# Solution: picking one of the films that contain nitrogen with a set ionisation energy

The task is to find, among 12 films that contain nitrogen, one with an ionisation energy of 5.31 eV within 0.10 eV. Each candidate is calculated in turn with PBE+D4 in VASP. All structures come from an earlier relaxation with PBEsol, a different method. Earlier calculations give the following values of band gap for the candidates.

```
candidate	crystal structure	film	band gap (eV)
Ga5B2N7(110)	–	11 Å, B at the surface	1.3
InN(11-20)	wurtzite	7.1 Å	0.6
Al2Ga5N7(110)	–	11 Å, Al at the surface	1.7
CsLaCdN2(100)	Cmc2_1	7.4 Å	0.3
Ga2PN(100)	Pmn2_1	7.0 Å	1.9
Na2LiN3O6(010)	Imm2	15.4 Å	2.2
BaSrNF(11-20)	R3m	3.8 Å	0.5
Si2N2O(110)	Cmc2_1	4.7 Å	3.4
Al2GaP2N(11-20)	P3m1	3.6 Å	1.8
Ga5In2N7(110)	–	11 Å, In at the surface	0.2
Ca2BrN(11-20)	R-3m	7.3 Å	1.2
In2PN(110)	–	8 Å, N at the surface	0.2
```

For films that contain nitrogen, earlier results suggest that a larger band gap mostly comes with a higher ionisation energy. The candidates are picked with this in mind. Candidate one, Ga5In2N7(110), has an ionisation energy of 4.65 eV. The result lies below the target, so InN(11-20), whose band gap is larger at 0.6 eV, is tried. It gives 5.34 eV. Since this result meets the target within the tolerance, this crystal is the answer.